Which of 10 crystals that contain indium has a band gap of 1.24 eV, within 0.05 eV, is determined by calculating the band gap of one candidate at a time with PBE in GPAW. The crystal structures had been relaxed beforehand with PBEsol. The mean atomic mass of each candidate is already known and is listed below.

```
candidate     structure  mean atomic mass (u)
In4SbP3           I-42m                    84
Al5InAs4P2         Pmm2                    51
Al2GaInP4            Cm                    45
ZnIn4CdO8         F-43m                    55
InAg2Au2           P3m1                   145
In2CuAgS4          Ama2                    66
HfIn               Pnma                   147
AlIn2N3           P-3m1                    50
CaIn2          P6_3/mmc                    90
In2Sb2Te4SeS       Imm2                   109
```

Within crystals that contain indium, earlier results associate a higher mean atomic mass mostly with a smaller band gap, which guides the choice.

1. InAg2Au2 is calculated first. Its band gap is 0.00 eV.
2. The result is too low. The next candidate therefore has a lower mean atomic mass: In2CuAgS4, at 66 u, which gives 0.00 eV.
3. As the result lies below the target, Al2GaInP4 is chosen next for its lower mean atomic mass of 45 u. It yields 1.50 eV.
4. The last two results, taken on a straight line, reach the target at a mean atomic mass of approximately 49 u. The candidate closest to this value is AlIn2N3 (50 u), for which the result is 1.22 eV.

With this result the target of 1.24 eV is met within the tolerance, and the search among the crystals ends here.